# Finding the strain along [010] under uniaxial stress at which Al4SbAsP2 (Pmm2) reaches a given uniaxial stress

At what strain along [010] under uniaxial stress does the uniaxial stress of Al4SbAsP2 (Pmm2) reach 1.623 GPa, to within 0.200 GPa? We answer this with calculations using PBE+D3 in CP2K. Runs are available only at -2, -1, +1 and +2 %, and no intermediate settings may be used.

A first calculation at +2 % yields 2.095 GPa. So far the value is too high. Since more stretching needs more tensile stress, the next setting should lie on the side that corrects this, and we therefore try -1 %, which gives -1.116 GPa. Since the target falls between the values at -1 % and +2 %, we try +1 %, a setting in between, and obtain 1.070 GPa. The settings +1 % and +2 % are neighbours among those available, and the target of 1.623 GPa lies between their results, yet neither result falls within the tolerance. The closer of the two is +2 %, with 2.095 GPa. A straight line drawn between the two results would reach the target at about +1.5 %.